Problem: for Li4TaCo3O8 (R-3m), which strain along [0001] under uniaxial stress brings the density to 6.092 g/cm³ within 0.008 g/cm³? Each trial is a PBEsol calculation in VASP 6.6.1. We may compute the crystal at -4.5, -3, -1.5 and 0 % and at no other setting.

The first run, at 0 %, gives 5.937 g/cm³. The value is too low. We know that stretching a crystal usually lowers its density, so -1.5 % is the setting to try, and it yields 5.991 g/cm³.

The last two runs, joined by a straight line, meet the target at about -4.3 %. At -4.5 %, the nearest setting, the result is 6.096 g/cm³. The result meets the target 6.092 g/cm³ within the tolerance, so no further run is needed.